### Selecting among crystals of the CsCl type by their maximum zone-centre phonon frequency without LO shift

Which of 10 crystals of the CsCl type has a maximum zone-centre phonon frequency without LO shift of 231.5 cm⁻¹, within 6.0 cm⁻¹? The maximum zone-centre phonon frequency without LO shift was calculated for one candidate at a time with SevenNet-l3i5 in SevenNet.

The known mean atomic masses of the candidates are as follows.

| candidate | mean atomic mass (u) |
|---|---|
| TiZn | 56.62 |
| FeNi | 57.27 |
| MnNi | 56.82 |
| TiRu | 74.47 |
| SrCd | 100.02 |
| HfCu | 121.02 |
| AlIr | 109.60 |
| WMo | 139.90 |
| AlNi | 42.84 |
| NbW | 138.37 |

Within crystals of the CsCl type, the mean atomic mass and the maximum zone-centre phonon frequency without LO shift have mostly moved in opposite directions in earlier results, those with a higher mean atomic mass having a lower maximum zone-centre phonon frequency without LO shift. The next candidate is chosen accordingly.

Starting with TiRu, the result is 152.7 cm⁻¹. The next candidate is AlNi, selected for its lower mean atomic mass of 42.84 u, since the previous value was too low. Its result is 275.1 cm⁻¹. Linear estimate from the last two results: a mean atomic mass of about 54.11 u. The closest remaining candidate is TiZn, at 56.62 u. It gives 223.4 cm⁻¹. No untried candidate has a mean atomic mass in the range from 42.84 u to 56.62 u, which is where the results so far and the guiding rule place the wanted crystal. The search therefore stops here. The nearest value obtained was 223.4 cm⁻¹, for TiZn.